Calculations with PBE, run in PySCF 2.15.1, are used here to find the biaxial strain in its plane that brings the electron affinity of BiSb3Te2Se4 (single layer) to 5.00 eV within 0.02 eV. Runs are possible at -1.6, -0.8, 0, +0.8 and +1.6 %, and at no other settings.

To begin with, a calculation at 0 % yields 5.06 eV. The value is above the target. With a single point the direction is unclear, so the next run is at -0.8 %, giving 4.97 eV. Neither -0.8 % nor 0 % lands within the tolerance, although these neighbouring settings give results on either side of 5.00 eV. The nearer one is -0.8 %, with 4.97 eV. Interpolating in a straight line, the target would be reached at about -0.53 %.